In this protocol the pressure is varied until the volume per atom of CaNi5 (P6/mmm), calculated with PBEsol in the unnamed code, matches 13.02 Å³ within 0.02 Å³. Only the settings 0, 0.3, 0.7, 1.5, 3 and 5 GPa are admissible in the runs, which means that the search proceeds over these values alone.

We begin at 0 GPa, where the calculation yields 13.14 Å³.
As the current result is too high and pressure lowers the volume per atom, the search continues on the side this indicates, with 0.7 GPa. That run gives 13.08 Å³.
A linear estimate based on the two latest runs puts the target near 1.40 GPa. Running at 1.5 GPa, the nearest available setting, we obtain 13.01 Å³.
This lies within the tolerance around the target of 13.02 Å³, so the search ends here after three runs.

The complete sequence of runs, from the first to the last, is given in the following table.

| pressure (GPa) | volume per atom (Å³) |
|---|---|
| 0 | 13.14 |
| 0.7 | 13.08 |
| 1.5 | 13.01 |